### Target band gap among crystals of three elements

Which of 10 crystals of three elements has a band gap of 2.45 eV, within 0.20 eV? Candidates are calculated one at a time with r2SCAN0 in VASP. The structures were not relaxed with the method used here but with r2SCAN.

The mean atomic mass is available for all candidates and appears in the following table.

| candidate | structure | mean atomic mass (u) |
|---|---|---|
| Al5Sb3As2 | Imm2 | 65 |
| TiSnO4 | Pmma | 38 |
| Mg3Al2N4 | C2/c | 20 |
| Hg5TeS4 | I-4m2 | 126 |
| ZrTiO4 | P2/c | 34 |
| Ga3As2N | Cmc2_1 | 62 |
| Sc2Zr2O7 | Fd-3m | 35 |
| LaNbO4 | I4_1/a | 49 |
| ScAl3O6 | R-3 | 22 |
| Al4SbP3 | Amm2 | 40 |

For crystals of three elements, earlier results link the mean atomic mass to the band gap. Those with a higher mean atomic mass mostly have a smaller band gap. The search makes use of this trend.

1. Candidate 1 is TiSnO4. Its band gap is 4.73 eV.
2. The value lies above the target. The next choice is Al5Sb3As2, with a higher mean atomic mass of 65 u. It gives 2.39 eV.

This value is within the tolerance. The search ends with this crystal, after two runs.